Among 11 crystals of space group Im-3m that contain germanium, one is sought whose bulk modulus lies within 2 GPa of 194 GPa. Candidates are calculated one after the other, using PET-OMat-S in UPET.

For each candidate, the formation energy is known from earlier calculations. The values follow.

```
candidate	formation energy (eV/atom)
Hf4Ni7Ge6	-0.577
Zr4Ni7Ge6	-0.626
Al3Ni4Ge	-0.514
AlNi4Ge3	-0.205
Co4Si3Ge	-0.287
InNi4Ge3	-0.037
Hf4Pt7Ge6	-0.643
Zr4Ir7Ge6	-0.757
Ti4Ni7Ge6	-0.512
Co4SiGe3	-0.095
GaNi4Ge3	-0.135
```

For crystals of space group Im-3m that contain germanium, the bulk modulus mostly falls as the formation energy rises. Earlier results show this. The choice of the next candidate follows it. The search starts with Hf4Pt7Ge6. The result is 159 GPa. The result is below the target. The next candidate should have a lower formation energy. Zr4Ir7Ge6, at -0.757 eV/atom, gives 194 GPa. The search ends with this crystal, after two runs. Its result is within the tolerance.